### A target effective electron mass among crystals that contain cadmium

The target is an effective electron mass of 0.488 mₑ, with a tolerance of 0.010 mₑ. We compute candidates from 11 crystals that contain cadmium one after the other, using SCAN in VASP 6.6.1. We first relax all structures with PBE and then run the calculations on them. We take the band gap of each candidate from earlier calculations and collect it in the table below.

| candidate | structure | band gap (eV) |
|---|---|---|
| Mg6ZnCdSe8 | C2/m | 1.0 |
| BeCd2HgS4 | Pm | 1.3 |
| AlGaCd3SnO8 | Cm | 1.0 |
| Sc2GaInCd2O8 | C2/m | 2.2 |
| Cd5Pb3Te8 | Cm | 1.2 |
| Li2CdSiO4 | C222_1 | 3.3 |
| Zn5CdSeS5 | P3m1 | 1.6 |
| CdPbTeS | R3m | 0.5 |
| Li6CdO4 | P4_2/nmc | 3.3 |
| BeCd2HgSe4 | Pm | 0.7 |
| Al2In2CdHgO8 | Pm | 0.8 |

Earlier results for crystals that contain cadmium show that those with a larger band gap mostly have a larger effective electron mass. This guides the choice of the next candidate. The search opens with Zn5CdSeS5. Its effective electron mass is 0.172 mₑ. To raise the result, we pick Li2CdSiO4, whose band gap is larger at 3.3 eV. The calculation gives 0.485 mₑ. The value meets the target of 0.488 mₑ within the tolerance, so this crystal is the one we want.